Task: among 11 crystals that contain bismuth, find one with a maximum zone-centre phonon frequency without LO shift of 233.4 cm⁻¹, within 20.0 cm⁻¹. Method: MACE-MPA-0. Program: MACE. One candidate per run.

For each candidate, earlier calculations provide the mean nearest-neighbour distance. These values are listed below.

<table>
<tr><th>candidate</th><th>structure</th><th>mean nearest-neighbour distance (Å)</th></tr>
<tr><td>BaBiAsO6</td><td>P312</td><td>2.0066</td></tr>
<tr><td>AlGaBi2</td><td>P3m1</td><td>2.7728</td></tr>
<tr><td>KLaZrBiO6</td><td>F-43m</td><td>2.2753</td></tr>
<tr><td>Zn3BiP</td><td>Pmm2</td><td>2.5495</td></tr>
<tr><td>BaCaYBiO6</td><td>F-43m</td><td>2.3066</td></tr>
<tr><td>Al4BiSb3</td><td>Pmm2</td><td>2.7003</td></tr>
<tr><td>CsBiO2</td><td>R-3m</td><td>2.6298</td></tr>
<tr><td>KLiBi2O6</td><td>R32</td><td>2.1846</td></tr>
<tr><td>AuPd3SnBi</td><td>P3m1</td><td>2.8061</td></tr>
<tr><td>Cu3BiS4</td><td>P-43m</td><td>2.3379</td></tr>
<tr><td>Ca2Mg4Bi3As</td><td>Cm</td><td>2.8955</td></tr>
</table>

Earlier data on crystals that contain bismuth: mean nearest-neighbour distance and maximum zone-centre phonon frequency without LO shift mostly move in opposite directions. So a larger mean nearest-neighbour distance points to a lower maximum zone-centre phonon frequency without LO shift. This guides the selection.

First candidate: Cu3BiS4. Its maximum zone-centre phonon frequency without LO shift comes out at 261.3 cm⁻¹.

The result is too high. Next is a crystal with a larger mean nearest-neighbour distance: CsBiO2, with 2.6298 Å. It gives 337.1 cm⁻¹.

The result of CsBiO2 contradicts the rule of thumb. It lies further from the target. The mean nearest-neighbour distance is not the only factor. The search goes on. To bring the value down, we pick AlGaBi2, whose mean nearest-neighbour distance of 2.7728 Å is larger. This yields 241.7 cm⁻¹.

This crystal meets the target. The search is complete.